# Controlling the density of CdSe (wurtzite) with the biaxial strain in the (10-10) plane: a worked exercise

Our target is a density of 5.393 g/cm³ for CdSe (wurtzite), with a tolerance of 0.010 g/cm³. The quantity to vary is the biaxial strain in the (10-10) plane. Calculations are done with TPSS in VASP. Only the settings -2, -1, 0, +1 and +2 % are available for the calculations.

The first run is at 0 %. It gives 5.341 g/cm³.

Physics helps here: stretching a crystal usually lowers its density. The current value is too low. So we move to -2 %. Its result is 5.443 g/cm³.

We draw a straight line through the last two results. It meets the target near -1.0 %. We run at -1 %, the closest setting, and get 5.391 g/cm³.

The value matches the target within the tolerance. The search is complete after three runs.